Calculations with PBEsol in GPAW are used to find the biaxial strain in the (001) plane at which the maximum atomic spin moment of MnGa2Hg2 (Fmmm) comes to 1.213 μB, to within 0.006 μB. Calculations are available only at -3.6, -2.4, -1.2 and 0 %.

Initially, a run is made at 0 %. It returns 1.303 μB.

A value that is too high at the very edge of the range leaves only one direction open. Accordingly, −1.2 % is tried next, with a result of 1.251 μB.

On a linear estimate from the last two points, the target would be met at about −2.1 %. A run at −2.4 %, the nearest setting available, gives 1.212 μB.

The value is thus close enough to the target of 1.213 μB, and the search concludes.